### Cu2Au (I4/mmm): uniaxial stress as a function of strain along [110] under uniaxial stress

Calculations with PBEsol, performed in VASP 6.6.1, were used to establish at which strain along [110] under uniaxial stress the uniaxial stress of Cu2Au (I4/mmm) came to -1.15 GPa within a tolerance of 0.10 GPa. Only the settings -1, -0.5, +0.5 and +1 % were accessible to the calculations.

Starting at +1 %, the calculation gave a value of 1.05 GPa.

The current value was too high, and because more stretching needs more tensile stress, the search turned to the side this implied. At +0.5 % the result was 0.57 GPa.

A linear estimate from the last two runs placed the target near -1.29 %. The run was made at the closest available setting, -1 %, and gave -1.15 GPa.

The target was reached at -1 %, with a value of -1.15 GPa. The search had taken three runs.